The question is which of 11 crystals of space group Pmn2_1 has a band gap of 1.569 eV, within 0.100 eV. The band gap is calculated for one candidate at a time with PW91 in GPAW. Before these calculations, the structures had been relaxed with a different method, PBEsol.

Here is the mean atomic mass of every candidate, which is already available.

```
candidate  mean atomic mass (u)
HfWO5                     63.19
ZrTiO4                    33.85
ZrPtSi2                   85.62
InAlN2                    42.45
TaVO5                     44.56
GeSnO4                    42.56
AlInP2                    50.94
Si2GeC                    35.20
TaNbO5                    50.55
WMoC                      97.27
GaAlN2                    31.18
```

For crystals of space group Pmn2_1, earlier results show that those with a higher mean atomic mass mostly have a smaller band gap. That helps decide which candidate to try next.

For the first calculation I took WMoC. The result is 0.000 eV. Too low, so the next choice is HfWO5, whose mean atomic mass is lower at 63.19 u. The result is 0.799 eV. That is too low, so the next candidate should have a lower mean atomic mass: TaNbO5, with 50.55 u. It gives 2.117 eV. A straight line through the last two results puts the target at a mean atomic mass of about 55.81 u. Of the remaining candidates, AlInP2 is closest, at 50.94 u, and it gives 1.564 eV. That does it: AlInP2 gives 1.564 eV, close enough to 1.569 eV. The search took four runs.